## Searching crystals of space group R3m for a target shear modulus

Among 10 crystals of space group R3m, one with a shear modulus of 32 GPa to within 3 GPa is sought. Each candidate in turn is calculated with PET-MAD-S 1.6 in UPET 0.3.1. Previous calculations provide the mean nearest-neighbour distance for all candidates.

| candidate | mean nearest-neighbour distance (Å) |
|---|---|
| Al4Sb3As | 2.5942 |
| GaIn6As5P2 | 2.5643 |
| TaNb3VN5 | 2.1518 |
| Ge4Pb7C3 | 2.4975 |
| ZrMoSiC | 2.3007 |
| Si4GeSn3 | 2.4985 |
| HfTi3As3C | 2.4601 |
| Ti4VC2N3 | 2.1062 |
| GaInSbN | 2.1840 |
| GaIn6As7 | 2.5993 |

For crystals of space group R3m, previous results indicate that the shear modulus is mostly lower where the mean nearest-neighbour distance is larger. The search uses this to select candidates.

TaNb3VN5 is taken first, with a result of 87 GPa.

To bring the value down, a crystal with a larger mean nearest-neighbour distance is needed. HfTi3As3C, with 2.4601 Å, gives 78 GPa.

The value exceeds the target, so the search moves to a larger mean nearest-neighbour distance, taking GaIn6As7 (2.5993 Å). Its result is 26 GPa.

A linear estimate from the last two results places the target near a mean nearest-neighbour distance of 2.5832 Å. The closest remaining candidate is Al4Sb3As, at 2.5942 Å, which yields 30 GPa.

Al4Sb3As meets the target with 30 GPa, after four runs.